Using PBE in VASP, I search for the pressure that gives GaInSbAs (R3m) a minimum optical phonon frequency of 39.6 cm⁻¹, with a tolerance of 0.4 cm⁻¹. Runs are possible at 0, 2, 4 and 6 GPa, and at no settings outside this list.

At 0 GPa, the first calculation yields 42.3 cm⁻¹. Because the first run, at the end of the range, gave a value that was too high, I could only move in one direction. I chose 2 GPa and obtained 39.9 cm⁻¹. This meets the target: 2 GPa gives 39.9 cm⁻¹. I needed two runs.